Our target is a mean nearest-neighbour distance of 2.91 Å for KMgSb (P4/nmm), within 0.01 Å, and the setting to vary is the share of Sb replaced by P. Each run is a PBEsol calculation in VASP 6.6.1. The calculations can only be run at a fixed set of settings, however: 0, 25, 50, 75 and 100 %.

A first calculation at 0 % comes out at 3.14 Å. The search began at an extreme setting, and the result came out too high. That leaves settings on one side only. Trying 50 % next gives 2.95 Å. The change was in the right direction, though too small. Pushing on to 100 % gives 2.88 Å. The linear estimate from the two latest runs is about 79 %. Running at 75 %, the nearest possible setting, gives 2.91 Å. This falls within the tolerance of the target, and the search ends after four runs.